We want to know at what biaxial strain in the (001) plane the band gap of ZnCdPb6Se8 (P2/m) comes to 0.24 eV, give or take 0.02 eV. To find out, we run PBE in GPAW 26.7.0. You can pick from -1.5, 0, +1.5 and +3 %, and no other settings are possible for the runs.

We start at 0 % and get 0.44 eV. That is too high. One run does not tell us which way to go, so we make a second run at +3 %, which gives 0.65 eV. The last step went the wrong way, so we try −1.5 %, on the other side. That gives 0.23 eV. The result lies within the tolerance, which completes the search.